# A search among crystals that contain titanium for a given density of states near the Fermi level

The following question is considered: which of 10 crystals that contain titanium has a density of states near the Fermi level of 0.643 states/eV per atom, within 0.020 states/eV per atom? The density of states near the Fermi level is obtained with PBE in VASP 6.6.1, one candidate after another.

Values of the mean nearest-neighbour distance are available from earlier calculations for all candidates and are summarised in the following table.

\begin{tabular}{lrr}
\hline
candidate & structure & mean nearest-neighbour distance (Å) \\
\hline
Ti2Mo2CN3 & P3m1 & 2.1616 \\
TiSe & NiAs type & 2.6090 \\
Ti2PN & P4/mmm & 2.3301 \\
TiCoSi & P-62m & 2.4147 \\
Ti3NbSi2Ge2 & Pmmm & 2.6183 \\
Ti2CrWN4 & P-3m1 & 2.1229 \\
Ti2TaNbC4 & P4/mmm & 2.1926 \\
TiTaAg2 & P2/m & 2.8470 \\
ZrTiC2 & R-3m & 2.2438 \\
Ti3Ir3Si2Ge & P-6 & 2.5070 \\
\hline
\end{tabular}

For crystals that contain titanium, a larger mean nearest-neighbour distance has mostly been found to go with a higher density of states near the Fermi level in earlier results, and the choice of the next candidate is guided accordingly.

The first candidate is Ti2TaNbC4, for which a density of states near the Fermi level of 0.317 states/eV per atom is obtained.

This result is too low, so a crystal with a larger mean nearest-neighbour distance is taken next: TiSe, with a mean nearest-neighbour distance of 2.6090 Å. It gives 0.634 states/eV per atom.

This crystal meets the target of 0.643 states/eV per atom within the tolerance and is thus the one that was sought. The search required two runs.